## Effective electron mass of AlAuCl4 (C2/m) and the pressure required for a given value

Which pressure gives AlAuCl4 (C2/m) an effective electron mass of 0.58 mₑ, to a tolerance of 0.01 mₑ? Runs with GLLB-SC in GPAW 26.7.0 settle the question. The crystal structures had previously been relaxed with PBE+D3(BJ). Results can be obtained at 0, 1, 2, 3 and 4 GPa and at no other setting.

The initial run is made at 0 GPa and gives 0.63 mₑ. At the extreme setting used first, the value was too high. This leaves only the settings on one side to be tried. The run at 1 GPa gives 0.58 mₑ. The result meets the target within the tolerance, and the search stops here, after two runs.